The aim was to find, among 13 crystals of three elements, one whose band gap is 1.6 eV to within 0.1 eV. I used LDA in CP2K and calculated one candidate at a time.

The following table shows, for every candidate, the formation energy known from earlier calculations.

```
candidate     structure  formation energy (eV/atom)
Ga2BP3             P3m1                      -0.218
Al2SbP           P4/mmm                      -0.041
Zn3CdS4           P-4m2                      -0.862
Sn3Se2S            Immm                      -0.410
CsKS       half-Heusler                      -1.122
Pb2SO             P-4m2                      -0.559
Si4GeSn           I-4m2                       0.085
Ga2In3Sb5           R3m                      -0.105
In2Ge2O7           C2/m                      -1.897
Al2Ni3Cu3          Pmm2                      -0.353
Ga3InS4            P3m1                      -0.716
ZnSnSe2             R3m                      -0.378
ZrSO              P2_13                      -2.854
```

I relied on a trend seen in earlier results for crystals of three elements: where the formation energy is higher, the band gap mostly falls. The first candidate is Al2SbP, and its band gap comes out as 0.0 eV. Too low, so I looked for a lower formation energy and took CsKS (-1.122 eV/atom). The result is 2.0 eV. The linear estimate from the last two results is a formation energy of about -0.906 eV/atom. Among the remaining crystals, Zn3CdS4 with -0.862 eV/atom is nearest, and its result is 1.6 eV. This is the crystal sought, with a value that matches 1.6 eV within the tolerance.